**Which of the crystals of space group P3m1 that contain nitrogen has the wanted density**

The question is this. Which of 11 crystals of space group P3m1 that contain nitrogen has a density of 5.30 g/cm³, within 0.10 g/cm³? The density is calculated for one candidate at a time, with LDA in SIESTA.

Each candidate is listed with its mean atomic mass, which is known beforehand.

```
candidate   mean atomic mass (u)
TaNb3Br4N4                  69.6
ZrNb2CN2                    52.8
YScAlN3                     33.8
TiMoN                       52.6
NbVN2                       43.0
YScGaN3                     40.9
AlIn5N6                     57.1
TaNbN2                      75.5
In2AsN                      79.6
YScInN3                     48.5
B2AsN                       27.6
```

Earlier results suggest a rule that holds for crystals of space group P3m1 that contain nitrogen. Where the mean atomic mass is higher, the density is mostly higher as well. We follow this rule in choosing candidates.

The first candidate is TiMoN. Its density comes out as 7.41 g/cm³.

The result lies above the target. We therefore turn to a crystal with a lower mean atomic mass: B2AsN, at 27.6 u. Its value is 4.82 g/cm³.

The last two results define a straight line. It reaches the target at a mean atomic mass of about 32.2 u. Among those left, YScAlN3 is closest, at 33.8 u, and gives 5.10 g/cm³.

A linear estimate from the last two results points to a mean atomic mass near 38.2 u. The closest candidate left is YScGaN3, with 40.9 u. Its value is 5.98 g/cm³.

This search closes without a result after four runs. Its guiding rule and the values found so far point to a mean atomic mass above 33.8 u and below 40.9 u. No candidate left untried lies in that window. The best approach was 5.10 g/cm³, for YScAlN3.